**Which of the crystals that contain tungsten reaches the wanted density of states near the Fermi level**

Which of 11 crystals that contain tungsten has a density of states near the Fermi level of 0.913 states/eV per atom, within 0.030 states/eV per atom? The candidates were calculated one at a time with LDA in VASP to answer this.

The following table gives the known mean atomic mass of each candidate.

| candidate | mean atomic mass (u) |
|---|---|
| IrWO4 (Cmmm) | 73.34 |
| VWN2 (P3m1) | 65.70 |
| Co2NiW3 (P-3m1) | 121.35 |
| IrWS (Pmn2_1) | 136.04 |
| WMoO5 (I4mm) | 51.40 |
| RuWSi4 (C2/m) | 66.21 |
| Ta2W (CdI2 type) | 181.91 |
| WC (WC type) | 97.93 |
| W2Te (P-3m1) | 165.09 |
| HfWN (P31m) | 125.45 |
| AuW (CsCl type) | 190.41 |

For crystals that contain tungsten, previous results indicate that the density of states near the Fermi level is mostly higher when the mean atomic mass is higher, and the search made use of this.

1. The first calculation, for IrWO4, gives a density of states near the Fermi level of 0.273 states/eV per atom.
2. Being too low, the result leads to W2Te, a candidate with a higher mean atomic mass of 165.09 u. Its calculation gives 0.859 states/eV per atom.
3. A linear estimate from the two latest results places the target near a mean atomic mass of 173.54 u, so Ta2W, whose mean atomic mass of 181.91 u is the closest among those remaining, is next. It gives 0.911 states/eV per atom.

This is the crystal that was sought, and the search ends here.